### Tuning the band gap of Re3Te2Se2Br (single layer) by biaxial strain in its plane

For Re3Te2Se2Br (single layer), the biaxial strain in its plane is sought that gives a band gap of 0.993 eV to within 0.006 eV. Each setting is evaluated with PBEsol in VASP. Structural relaxation preceded the calculations and was carried out with PBE. Calculations are available only at 0, +0.5, +1 and +1.5 %, so the question can be answered only for these settings.

Starting at 0 %, the calculation returns 0.863 eV. Because the opening run at the extreme end of the range already produced a value below the target, the search could move in one direction only. At +0.5 % the result was 0.907 eV.

The last two runs, joined by a straight line, point to roughly +1.48 %. Since +1.5 % is the nearest setting available, it is calculated next and gives 0.990 eV. In total three runs were needed, as this result falls within the tolerance.